## Finding a wanted Debye temperature among crystals of three elements

Question: which of 9 crystals of three elements has a Debye temperature of 585 K, within 10 K? The Debye temperature is calculated with vdW-DF-C09 in SIESTA, one candidate at a time.

Each candidate's volume per atom, taken from earlier calculations:

```
candidate  structure  volume per atom (Å³)
GePb3C2         Imm2                23.124
AlGaSe5          I-4                24.153
SrGa2P2     P6_3/mmc                22.310
FeNiPd2         P2/m                13.033
Li2SiTe3        Imm2                29.452
SrInSn      P6_3/mmc                30.619
CaSiF6         Fm-3m                15.258
Sr2SiO4       I4/mmm                12.003
In2PN          P-4m2                20.582
```

Earlier results for crystals of three elements show that a larger volume per atom mostly goes with a lower Debye temperature, which guides the choice.

The first candidate, Li2SiTe3, gives 170 K.

To go up, the next choice is Sr2SiO4, whose volume per atom of 12.003 Å³ is smaller. It gives 586 K.

This crystal is the one the search was looking for.